Sought here is the pressure at which Zr3HfO8 (Pmmm) attains a mean nearest-neighbour distance of 2.1866 Å, within 0.0010 Å, as calculated with optB88-vdW in SIESTA 5.4.2. At present, runs can be set up at 0, 3, 6 and 9 GPa only.

With the first setting, 3 GPa, the value is 2.2022 Å. Because pressure usually brings the atoms closer together, a value that is too high calls for a move toward 6 GPa. The run there gives 2.1939 Å.

According to a straight line through the last two runs, about 8.6 GPa should meet the target. The run at 9 GPa, the closest setting, gives 2.1861 Å. That is close enough to 2.1866 Å, so the search stops after three runs.